### Finding the biaxial strain in the (110) plane at which ZrNbN2 (P4/mmm) reaches a set density

The aim is to find the biaxial strain in the (110) plane at which ZrNbN2 (P4/mmm) has a density of 7.885 g/cm³, to within 0.020 g/cm³. The runs use PBE in GPAW 26.7.0. We can only run the calculations at -3.6, -2.4, -1.2 and 0 %.

The first run, at 0 %, gives 7.753 g/cm³. Because stretching a crystal usually lowers its density and the current value is too low, the next setting to try is −2.4 %. This yields 8.052 g/cm³. The linear estimate from the last two runs puts the target near −1.1 %. We run at −1.2 %, the closest setting available, and get 7.895 g/cm³. The result matches the target within the tolerance, so we stop here.

All runs so far are collected in the following table, in chronological order.

```
strain (%)  density (g/cm³)
0                     7.753
−2.4                  8.052
−1.2                  7.895
```